**Adjustment of strain along [001] under uniaxial stress to reach the required volume per atom of LuVO4 (I4_1/amd)**

At which strain along [001] under uniaxial stress does the volume per atom of LuVO4 (I4_1/amd) come to 12.672 Å³, within 0.010 Å³? PET-MAD-S 1.6 calculations in UPET were used to find out. Runs were restricted to -1.2, 0, +1.2 and +2.4 %.

Run one was done at +2.4 % and gave 12.884 Å³. The last result was too high. The next setting, +1.2 %, was chosen on the side indicated by the fact that stretching a crystal usually gives it more volume. It gave 12.816 Å³. By linear estimate from the two latest runs, the target lay near -1.3 %. The next run used -1.2 % and gave 12.673 Å³. That value lay within the tolerance, and the search was closed.

A complete log of the runs, in order of execution, follows.

| strain (%) | volume per atom (Å³) |
|---|---|
| 2.4 | 12.884 |
| 1.2 | 12.816 |
| -1.2 | 12.673 |